# Searching crystals of space group Imm2 for a chosen Young's modulus

We look for a crystal among 12 crystals of space group Imm2 with a Young's modulus of 79.9 GPa. A deviation of up to 10.0 GPa is accepted. Each candidate is calculated separately with UPET at the PET-OMat-S level.

Earlier calculations give the mean nearest-neighbour distance of each candidate. The table below lists them.

```
candidate,mean nearest-neighbour distance (Å)
SiGe9,2.468
GaIn2As2P,2.513
Ti3MoN2,2.034
ZrHf3N4,2.269
Cs2MnFeS4,2.509
Al2GaP2N,2.184
HfNb2CN2,2.218
Li2GeSe3,2.423
Zn3Cd2TeS4,2.453
Mg6SiGeSn,2.789
ZrHf2CN2,2.274
Ge2Pb5C3,2.426
```

Earlier results for crystals of space group Imm2 show a trend. Those with a larger mean nearest-neighbour distance mostly have a lower Young's modulus. We use this to guide the choice. The search begins with ZrHf2CN2, which gives 377.9 GPa. The result is above the target. The next candidate should have a larger mean nearest-neighbour distance. We take Mg6SiGeSn, whose mean nearest-neighbour distance is 2.789 Å, and get 77.8 GPa. This crystal matches the target within the tolerance. The search is done.